**ZrHf3TiN5 (Imm2): finding the biaxial strain in the (001) plane that gives the wanted strain normal to the plane**

Goal for ZrHf3TiN5 (Imm2): find the biaxial strain in the (001) plane that gives a strain normal to the plane of -0.53 %, to within 0.10 %. Runs are done in VASP at the PBE level. The available settings are -1.5, -0.75, +0.75 and +1.5 %, and no others can be run.

Starting at -0.75 %, the calculation gives 0.52 %.

Current value too high. As a crystal that is stretched in a plane usually gets thinner across it, +0.75 % is the setting to try now. It gives -0.51 %.

This meets the target of -0.53 %. Search ends.